This example searches 9 crystals that contain gallium for a Fermi velocity of 3.76 ×10⁵ m/s, within 0.30 ×10⁵ m/s. Using VASP with PW91, we calculate the candidates one by one. The crystal structures were relaxed beforehand with PBEsol, a different method from the one used for these values. The table below gives the known mean atomic mass of each candidate.

```
candidate     structure  mean atomic mass (u)
GaCu2Bi           P-6m2                 101.4
RbGaSeO            Pmm2                  62.5
KGaSeO             Pmm2                  50.9
SrAlGa            P-6m2                  61.4
Ga2Cu      antifluorite                  67.7
CsGaSeO            Pmm2                  74.4
Nb2GaRh            Pmmm                  89.6
GaInAs2          P4/mmm                  83.6
GaTlSeO            Pmm2                  92.3
```

Among crystals that contain gallium, earlier results show a general pattern: where the mean atomic mass is higher, the Fermi velocity is mostly higher as well. This helps guide the search.

Our first choice is Nb2GaRh, and its Fermi velocity turns out to be 4.72 ×10⁵ m/s.

This is above the target. A lower mean atomic mass should help. GaInAs2 has a mean atomic mass of 83.6 u, and its result is 9.10 ×10⁵ m/s.

Here the result for GaInAs2 went the wrong way, against what the rule of thumb suggests. The mean atomic mass is therefore not all that counts. We continue with the search. Since the result is above the target, I picked SrAlGa, with a lower mean atomic mass of 61.4 u, and got 4.67 ×10⁵ m/s.

This is too high, so a crystal with a lower mean atomic mass comes next: KGaSeO, with 50.9 u. It gives 3.88 ×10⁵ m/s.

This crystal therefore meets the target, and the search stops after four runs.